The question for Nb2AlN (P6_3/mmc) is at which biaxial strain in the (10-10) plane its volume per atom reaches 13.549 Å³, within 0.040 Å³. We answer it with HSE06 calculations in the unnamed code. Runs exist for -2.4, -1.2, 0, +1.2 and +2.4 % and for no other settings, so the question has to be answered on this grid.

The search begins at +2.4 %, where the value is 14.094 Å³. As stretching a crystal usually gives it more volume, and the present value is too high, the search moves towards +1.2 %. With this setting we obtain 13.940 Å³. From a straight line through the two latest points, the target should lie near -1.8 %. The closest setting available, -2.4 %, yields 13.385 Å³. The linear estimate from the last two runs is about -1.3 %. The nearest available setting is -1.2 %, and there the value is 13.554 Å³. Since this lies within the tolerance, no further runs are needed. In total the search took four runs.